For BiFeO3 (R3c), the pressure is adjusted until the lattice parameter c comes to 13.9123 Å, within 0.0300 Å. The lattice parameter c is calculated with PET-OMat-S in UPET. Runs are available only at 0, 2.5, 5, 7.5 and 10 GPa.

The first run, at 0 GPa, gives 14.1032 Å.

So far the result is too high. Because pressure usually shortens the lattice parameters, the search moved to 2.5 GPa. That run gave 13.9178 Å.

The search finished after two runs. The last result is within the tolerance.